For Ba2SnPbO6 (Fm-3m), the biaxial strain in the (001) plane is sought that gives a strain normal to the plane of −0.462 % to within 0.100 %. Each setting is evaluated with PBE in VASP. Because the runs were restricted to -2, -1, +1 and +2 %, intermediate settings are not considered here.

Starting at +2 %, the calculation returns −1.019 %. As the result is too low and a crystal that is stretched in a plane usually gets thinner across it, the search moves to −1 %. That run gives 0.574 %.

Drawing a straight line through the two most recent results puts the target near +1.0 %. The closest setting that can be used, +1 %, yields −0.531 %. The result is close enough to the target value of −0.462 %, so the search ends after three runs.